## Screening films with (010) faces that contain oxygen for a given electron affinity

Using GPAW 26.7.0 with LDA, we calculate the electron affinity of 8 films with (010) faces that contain oxygen one at a time, until one reaches 2.152 eV within 0.100 eV. Before these calculations, the structures were relaxed with a different method, r2SCAN.

Before starting, it helps to recall the band gap of the candidates, known from earlier calculations:

```
candidate       crystal structure    film  band gap (eV)
SrSO3(010)                 P2_1/m   5.3 Å          4.082
Bi2O3(010)                 P2_1/c   8.1 Å          2.440
ZrGeO4(010)                P2_1/c   9.3 Å          2.709
Al2SiGeO7(010)                 Cm   7.8 Å          2.754
PbO2(010)                    Pbcn   8.9 Å          0.243
LiGaO2(010)                Pna2_1   9.6 Å          2.806
SiGeO4(010)                  Cmmm  12.3 Å          2.287
LiBO2(010)                 P2_1/c  10.9 Å          5.292
```

To choose among the candidates, we use a trend seen in earlier results for films with (010) faces that contain oxygen: those with a larger band gap mostly show a smaller electron affinity.

Our starting candidate is LiBO2(010). Its electron affinity turns out to be 1.421 eV. We are below the target, and a crystal with a smaller band gap comes next: SrSO3(010), at 4.082 eV. Its result is 1.953 eV. Since the value is too low, the next candidate should have a smaller band gap. We take LiGaO2(010), with 2.806 eV, which gives 3.983 eV. So the search ends without a match. Taking the results so far together with the rule that guided the search, the crystal we want should have a band gap between 2.806 eV and 4.082 eV, yet none of the candidates we have not tried falls in that range. The closest we came was SrSO3(010), at 1.953 eV.